Which of 9 crystals of space group P1 that contain selenium has a density of 6.6 g/cm³, to within 0.2 g/cm³? We calculate the density with PET-MAD-S 1.6 in UPET, one candidate at a time. For every candidate the mean atomic mass is known beforehand, and we list it below.

```
candidate	mean atomic mass (u)
K4Se3S3	48.9
Zn3Cd3Te4SeS	96.2
Li4H4SeSO10	15.1
AlGaCu2SeS3	49.9
ZnCu2GeTe2Se2	84.8
SiGeSeS3	46.0
ZnAu2GeTe2Se2	118.1
Li2ZnGeTe2Se2	70.6
Mg4Ga2Ag2Se3S5	53.1
```

For crystals of space group P1 that contain selenium, earlier results suggest that mean atomic mass and density mostly rise together. A candidate with a higher mean atomic mass is therefore likely to have a higher density, and we choose accordingly.

1. Starting with K4Se3S3, we obtain 2.7 g/cm³.
2. Since we are below the target, we choose a crystal with a higher mean atomic mass. ZnAu2GeTe2Se2, at 118.1 u, gives 7.1 g/cm³.
3. Too high, then, and so the next candidate should have a lower mean atomic mass. We take Zn3Cd3Te4SeS (96.2 u) and find 5.5 g/cm³.

With three runs completed, the search has found nothing, and it is worth seeing why it stops. The rule guiding the search, applied to the results so far, calls for a mean atomic mass between 96.2 u and 118.1 u when aiming at 6.6 g/cm³. No untried candidate falls between those values. The closest we came was 7.1 g/cm³, for ZnAu2GeTe2Se2.